Here the aim is to adjust the biaxial strain in the (001) plane until the density of NaLi2TiCuSe4 (P-42m) comes within 0.01 g/cm³ of 3.53 g/cm³. Each run is a calculation with PBE in GPAW. It should be kept in mind that runs are possible at -3, -2, -1 and 0 % and at no other settings.

At 0 %, the calculated value is 3.39 g/cm³. Our result is too low, and we use what is known to decide the next step. As stretching a crystal usually lowers its density, the appropriate setting is −2 %. With it we obtain 3.48 g/cm³. A linear estimate from the last two runs places the target near −3.1 %. The closest setting we can use is −3 %, and there the result is 3.53 g/cm³. This is within the tolerance of the target, so the search ends here after three runs.